Which of these 8 crystals of three elements has a net spin moment per atom of 0.252 μB, within 0.050 μB? We calculate the net spin moment per atom with r2SCAN in VASP, one candidate at a time. The following table gives the mean nearest-neighbour distance for each candidate, as obtained in earlier calculations.

| candidate | structure | mean nearest-neighbour distance (Å) |
|---|---|---|
| Y3CoO6 | P-62m | 2.043 |
| Mg2FeCl6 | Fm-3m | 2.542 |
| Sm2TeO2 | I4/mmm | 2.548 |
| Na2VO3 | Cmc2_1 | 1.949 |
| FeNi6Pd | P4/mmm | 2.480 |
| Cr3NiPb4 | P-3m1 | 2.753 |
| TiV3O8 | Cm | 1.816 |
| Cr2AlN | P6_3/mmc | 2.183 |

Earlier results for crystals of three elements suggest a trend: a larger mean nearest-neighbour distance usually comes with a larger net spin moment per atom. The choice of candidates follows this trend.

1. The search starts at Cr2AlN, and the net spin moment per atom we obtain is 1.155 μB.
2. Since we are above the target, we move to a smaller mean nearest-neighbour distance. The candidate is TiV3O8 (1.816 Å), and it gives 0.250 μB.

This result agrees with 0.252 μB within the tolerance, and the search ends with this crystal after two runs.